With PBE in VASP 6.6.1, 13 crystals that contain nickel are calculated one at a time until a volume per atom within 0.400 Å³ of 10.762 Å³ is found.

The mean atomic mass of each candidate is already known and is listed below.

| candidate | mean atomic mass (u) |
|---|---|
| Ni3Pd (Fm-3m) | 70.6 |
| Ni3Si (Cu3Au type) | 51.0 |
| Fe2CoNi4Pd (C2/m) | 64.0 |
| La2Zn3Ni3Si3 (P-62m) | 66.8 |
| Co3NiSb6As6 (R-3) | 88.5 |
| DyNi2SiGe (P4/nmm) | 76.1 |
| NdNi6Ge6 (Cmcm) | 71.7 |
| Ni4Si2P (Pnma) | 46.0 |
| NiPd2Sb (Pmma) | 98.3 |
| ZrHfTiNi3Sn3 (Cm) | 94.4 |
| NiRuSiGe (Pm) | 65.1 |
| Y5Ni2Bi (I4/mcm) | 96.4 |
| DyGa4Ni (Cmcm) | 83.3 |

Earlier work on crystals that contain nickel shows that a higher mean atomic mass is mostly found together with a larger volume per atom, and this is used to direct the search.

The search starts with Ni3Pd, which gives 12.218 Å³.

Too high. Moving to a lower mean atomic mass, the search takes Fe2CoNi4Pd, whose mean atomic mass is 64.0 u, and obtains 11.755 Å³.

Estimate (straight line through the last two results): mean atomic mass about 49.8 u. Nearest remaining: Ni3Si (51.0 u). Result: 10.768 Å³.

The result matches the target of 10.762 Å³, so this crystal is the one looked for, found after three runs.